The question here is which share of Pd replaced by Pt sets the density of states near the Fermi level of FePd3 (Pmmm) to 0.711 states/eV per atom, within 0.003 states/eV per atom, and we answer it with r2SCAN calculations in the unnamed plane-wave code. The calculations start from crystal structures relaxed with PBE. The available settings are 0, 33.3, 50, 83.3 and 100 %, and no others.

At 50 %, the first run yields 0.730 states/eV per atom. To find the direction from a value that is too high, we add a run at 100 %, which yields 0.816 states/eV per atom. The last two runs, joined by a straight line, point to about 39 %. At 33.3 %, the nearest available setting, the result is 0.709 states/eV per atom. The value falls within the tolerance, and the search concludes here.